For Mg2CdSn5O8 (Pm), the question is which pressure yields a density of 5.631 g/cm³, within 0.040 g/cm³. The answer is sought through PBE+D3(BJ) calculations performed with VASP 6.6.1. The admissible settings are limited to 0, 2, 4 and 6 GPa.

The search begins at 0 GPa, which gives 5.358 g/cm³. At this stage the result is too low. It is known that pressure raises the density. The search therefore moves to 2 GPa, where the value is 5.646 g/cm³. This meets the target within the tolerance. The search concludes after two runs. Interpolation between the calculated points gives about 1.90 GPa for a value of exactly 5.631 g/cm³.